For Al2Ga3InN6 (Cm), we want the biaxial strain in the (001) plane at which its volume per atom equals 11.410 Å³ within 0.040 Å³. Runs with LDA in VASP settle this. Calculations were possible only at -3, -1.5, 0, +1.5 and +3 %.

We start at +1.5 %, which gives 11.620 Å³. The value so far is too high. Since stretching a crystal usually gives it more volume, the next setting should lie on the side that corrects this, so we try −1.5 %, which gives 11.212 Å³. Drawing a straight line through the last two results, we expect the target at about 0.0 %. The nearest setting we can use is 0 %. It gives 11.418 Å³. The result at 0 %, 11.418 Å³, is close enough to 11.410 Å³, and the search ends after three runs.

All of the runs described above are gathered in the table that follows, in the order they were made.

```
strain (%)	volume per atom (Å³)
1.5	11.620
-1.5	11.212
0	11.418
```